For CaLiGaAs2 (P3m1), we want the biaxial strain in the (0001) plane that gives a mean nearest-neighbour distance of 2.529 Å within 0.002 Å. Calculations with PBEsol in VASP 6.6.1 settle this. The set of possible settings is limited to -3.6, -2.4, -1.2 and 0 %.

The first run, at 0 %, gives 2.564 Å.

The current result is too high. We know that stretching a crystal usually moves its atoms apart, so we move to −1.2 %, and the value there is 2.553 Å.

From the last two runs, a linear estimate places the target at about −3.8 %. At −3.6 %, the nearest available setting, we obtain 2.529 Å.

This meets the target of 2.529 Å within the tolerance, so no further runs are needed. In total the search took three runs.